### Which of the crystals of two elements has the wanted mean nearest-neighbour distance

Among 13 crystals of two elements, we look for one with a mean nearest-neighbour distance of 2.823 Å, within 0.040 Å. The mean nearest-neighbour distance is calculated for one candidate at a time with PET-MAD-S 1.6 in UPET. Each candidate comes with a known mean atomic mass, as listed here.

```
candidate,structure,mean atomic mass (u)
AlRh,CsCl type,64.95
AgAu4,C2/m,179.15
TiTe,NiAs type,87.73
CuO,P6_3/mmc,39.77
AlW3,Fm-3m,144.63
GaP,Pa-3,50.35
Mo3N2,R-3m,63.17
CaGa2,I4_1/amd,59.84
ZrAg5,P4/mmm,105.10
MnCu,R-3m,59.24
Hg2Ge,antifluorite,157.94
AuPd,CsCl type,151.69
NbO2,I4_1/a,41.63
```

Among crystals of two elements, a higher mean atomic mass has mostly gone together with a larger mean nearest-neighbour distance in earlier results, and the search makes use of this.

For CaGa2, tried first, the mean nearest-neighbour distance is 2.728 Å. To bring the value up toward the target, we take AlRh, with a higher mean atomic mass of 64.95 u. Its result is 2.581 Å. Contrary to what the mean atomic mass suggested, AlRh takes the result further from the target. The rule of thumb has its limits, and we carry on. Since the value falls short, the search moves to ZrAg5, whose mean atomic mass of 105.10 u is higher. It gives 2.907 Å. Following a straight line through the latest pair of results gives a mean atomic mass of about 94.75 u. At 87.73 u, TiTe is the closest candidate left, and it gives 2.795 Å. With this, the target of 2.823 Å is met within the tolerance, and the search among the crystals is over.